For Zn2Al3InO8 (R-3m), the pressure is sought at which the band gap equals 4.671 eV within a tolerance of 0.020 eV. The calculations use HSE06 in VASP. All calculations use structures relaxed beforehand with r2SCAN. At settings other than 0, 4, 8 and 12 GPa, no runs could be done.

The search begins at 0 GPa, where the result is 4.564 eV.
The value from the first run is too low, and that run used the extreme setting. Accordingly, the search continues on the one remaining side with 8 GPa, which gives 4.795 eV.
By a linear estimate based on the last two runs, the target lies at about 3.7 GPa. The next run is therefore at 4 GPa, with the result 4.683 eV.
The deviation from the target is now within the tolerance, and the search is concluded.